# Search over biaxial strain in the (0001) plane for a chosen band gap of CsLuS2 (P6_3/mmc)

Goal: a band gap of 1.988 eV for CsLuS2 (P6_3/mmc), within 0.010 eV, by adjusting the biaxial strain in the (0001) plane. All runs use PBEsol in FLEUR MaX-R8.1. The workflow only runs at a fixed set of settings, so I can choose among -3, -1.5, 0, +1.5 and +3 % and no other values.

I start at 0 %, which gives 1.933 eV. The value is below the target. With a single run I cannot tell which direction raises it, so I try +1.5 % next and get 1.988 eV. With that, the target is met and no further runs are needed.